**Screening point defects in crystals that contain carbon for a target defect formation energy**

Goal: among 12 point defects in crystals that contain carbon, find one with a defect formation energy of 4.205 eV within 0.200 eV. Each candidate is calculated in turn with PET-OMAD-S using UPET.

The outward shift of the neighbours of each candidate is known from earlier calculations, as listed below.

| candidate | crystal structure | defect | mean outward shift of neighbours (Å) |
|---|---|---|---|
| Ta7NbC8 | C2/m | Ta vacancy (site 1 of 4), cell of 31 atoms | 0.021 |
| Si3C | P-4m2 | C vacancy, cell of 31 atoms | -0.177 |
| Zr3NbC4 | R-3m | Zr vacancy (site 1 of 2), cell of 31 atoms | 0.071 |
| TaNbC2 | P-6m2 | Ta vacancy, cell of 31 atoms | 0.069 |
| Ta6C2N | P312 | C vacancy (site 2 of 2), cell of 26 atoms | -0.003 |
| ZrTaC2 | R-3m | Ta-on-Zr antisite, cell of 28 atoms | -0.048 |
| WMoC | I-4m2 | W vacancy, cell of 29 atoms | -0.057 |
| Ta3NbC4 | Cmmm | Ta vacancy (site 1 of 2), cell of 31 atoms | 0.009 |
| Hf2Ta3C5 | R-3m | Ta vacancy (site 2 of 2), cell of 29 atoms | 0.024 |
| HgSiSeC | – | Si vacancy, sheet, cell of 35 atoms | 0.628 |
| Nb6AlSiC4 | P-6m2 | Al vacancy, cell of 47 atoms | -0.016 |
| Si5C3 | Pm | C vacancy (site 2 of 3), cell of 31 atoms | -0.174 |

For point defects in crystals that contain carbon, a larger outward shift of the neighbours has mostly gone with a higher defect formation energy in earlier results. The choice is guided by that.

Starting with the C vacancy in Si3C gives 1.871 eV.

Since the result falls short of the target, the Ta vacancy in Ta7NbC8 follows, with a larger outward shift of the neighbours of 0.021 Å, and yields 4.395 eV.

That matches the target of 4.205 eV, so this is the crystal the search was looking for. Total: two runs.